The minimum direct gap of crystals that contain lead: a screening study

Which of 14 crystals that contain lead has a minimum direct gap of 2.124 eV, within 0.080 eV? The minimum direct gap is calculated with PBEsol in VASP, one candidate at a time.

For each candidate, the volume per atom from previous calculations is given in the table below.

| candidate | volume per atom (Å³) |
|---|---|
| CaSnPbCl6 (P312) | 29.2 |
| Ba2Ti3PbO9 (P4/mmm) | 12.5 |
| HfTi2Pb3O9 (Pmm2) | 13.1 |
| NaTlPb2I6 (P4/mmm) | 47.8 |
| PbSe (P6_3/mmc) | 34.9 |
| HgPbAsBr (R3m) | 35.4 |
| SrTi2PbO6 (Imm2) | 12.1 |
| SrCaHfPbO6 (F-43m) | 14.2 |
| ZrHf2Pb3O9 (Cmmm) | 14.0 |
| CdGePbTe4 (I-4) | 35.8 |
| Pb2O3 (Cmcm) | 15.1 |
| PbS2O5 (P2_1/c) | 14.7 |
| MgPb2Se2S (P3m1) | 24.7 |
| MgPbS2 (R-3m) | 21.5 |

Among crystals that contain lead, those with a larger volume per atom have mostly had a smaller minimum direct gap in earlier results, and the search uses this as a guide.

First, Pb2O3 is calculated. Its minimum direct gap is 1.046 eV. Since the value falls short of the target, a crystal with a smaller volume per atom is chosen next. This is SrTi2PbO6, at 12.1 Å³, which gives 2.156 eV. The search ends here, since this crystal meets the target within the tolerance.